This search runs through 9 crystals of space group R3 that contain selenium one by one. It stops at a Debye temperature of 243 K, within 8 K. All calculations use PBEsol in the unnamed plane-wave code.

Earlier calculations give the mean nearest-neighbour distance of each candidate:

| candidate | mean nearest-neighbour distance (Å) |
|---|---|
| Cd6Se5S | 2.59 |
| Zn6Se5S | 2.39 |
| Ni3SeO6 | 1.91 |
| LiTa2AgSe6 | 2.48 |
| Mg2SiGeSe6 | 2.50 |
| AlGaIn2Se6 | 2.58 |
| Ru4Te5Se3 | 2.56 |
| Mg2HfGeSe6 | 2.60 |
| Hg6Se5S | 2.60 |

Earlier results cover crystals of space group R3 that contain selenium. In these, the Debye temperature is mostly lower where the mean nearest-neighbour distance is larger. The search uses this as a guide. Mg2HfGeSe6 is calculated first. It gives 226 K. The result is too low. Next is AlGaIn2Se6, with a smaller mean nearest-neighbour distance (2.58 Å). It gives 228 K. That is too low. The next candidate has a smaller mean nearest-neighbour distance: Ru4Te5Se3, at 2.56 Å. It gives 382 K. The target of 243 K was not reached. The results point to a mean nearest-neighbour distance between 2.56 Å and 2.58 Å for the wanted crystal. This follows from the rule that guided the search. No untried candidate has a mean nearest-neighbour distance in that window. The best result was 228 K, for AlGaIn2Se6.